Among 13 crystals of space group P-1, which one has a density equal to 2.53 g/cm³, to within 0.20 g/cm³? We answer this by calculating the density of candidates in turn, using SevenNet-0 in SevenNet 0.13.0. We start from the following table, which gives the known mean atomic mass of each candidate.

```
candidate      mean atomic mass (u)
LaLuTa2O8                      67.0
Li2CuW2O8                      44.1
Ba2LaRuO6                      61.1
Na2CuW2O8                      46.6
HfTiTaRuO8                     53.0
CaCuAuSn2                     107.6
YNbO4                          41.0
Mg4Zn2CoNiF16                  27.1
MnCuO2                         37.6
Ta2NbMoO8                      56.6
Sr5Sb2PO12                     45.2
Na4TiO4                        22.6
Na4Ta3SbO12                    47.4
```

Previous results for crystals of space group P-1 suggest that a higher mean atomic mass generally accompanies a higher density. The choice of candidate is guided by this.

For the first candidate, Li2CuW2O8, we obtain a density of 6.43 g/cm³. Too high, so a lower mean atomic mass is wanted. We take Na4TiO4 (22.6 u), which yields 2.59 g/cm³. With this result we have found the crystal sought, and the search ends.